## Screening crystals that contain scandium for a wanted formation energy

For a set of 14 crystals that contain scandium, the task is to find one with a formation energy of -1.3554 eV/atom, within 0.0700 eV/atom. Candidates are calculated one by one with HSE06 in the unnamed plane-wave code. The candidates and their known mean atomic masses are listed in the table.

\begin{tabular}{lrr}
\hline
candidate & structure & mean atomic mass (u) \\
\hline
ScAgS2 & P-42\_1m & 54 \\
ScInS2 & P6\_3/mmc & 56 \\
ScSbS2 & C2/c & 58 \\
Sc3AgAs2Se2 & P-4m2 & 69 \\
Sc2GeSnO7 & Cm & 36 \\
ScZnCuSe3 & Cm & 68 \\
Sc2GaC & P6\_3/mmc & 43 \\
ScIn2Cu3O6 & C2/m & 47 \\
LuScV2O8 & I-4m2 & 37 \\
Y3Sc2AlN6 & C2/m & 39 \\
ScZrN2 & R-3m & 41 \\
Sr2ScBiO6 & R-3 & 53 \\
ScAgSe2 & I-42d & 78 \\
MgScAu2 & Heusler & 116 \\
\hline
\end{tabular}

Earlier results for crystals that contain scandium show that those with a higher mean atomic mass mostly have a higher formation energy. This was used to guide the choice of the next candidate. Starting with Y3Sc2AlN6, the calculated formation energy is -1.6678 eV/atom. This is too low, so a crystal with a higher mean atomic mass is next: ScIn2Cu3O6, whose mean atomic mass is 47 u. It gives -1.6426 eV/atom. Too low, so a crystal with a higher mean atomic mass is tried: ScInS2, at 56 u, which gives -1.4740 eV/atom. A straight line through the last two results suggests a mean atomic mass near 62 u. Of those remaining, ScSbS2 (58 u) is closest, and it gives -1.2903 eV/atom. This crystal is therefore the one the search was looking for.